At which biaxial strain in the (001) plane does MgGeO3 (Pnma) reach a minimum direct gap of 2.99 eV, within 0.01 eV? We answer that by running PBEsol calculations in VASP. The runs are limited to -0.5, 0, +0.5 and +1 %, with nothing in between.

Our first run is at 0 %, and it comes out at 3.11 eV. That's too high, and from one run we can't tell which way to go, so we try +1 %. It gives 2.98 eV. This result meets the target within the tolerance, and with two runs made, we're finished. For the record, interpolation between the runs puts exactly 2.99 eV at about +0.923 %.